Tuning the minimum optical phonon frequency of Li3ClO (Pm-3m) through the biaxial strain in the (111) plane

For Li3ClO (Pm-3m), the biaxial strain in the (111) plane is varied until the minimum optical phonon frequency reaches 135.36 cm⁻¹ within 1.00 cm⁻¹, with each run calculated by PBEsol in VASP. At settings other than 0, +0.75, +1.5 and +2.25 %, no runs could be done.

A first run at 0 % results in 151.54 cm⁻¹. With the first run at the limit of the range and its value too high, only the settings on the far side were left to try. +1.5 % came next and gave 134.76 cm⁻¹. The difference from the target is within the tolerance, and the search was complete after two runs.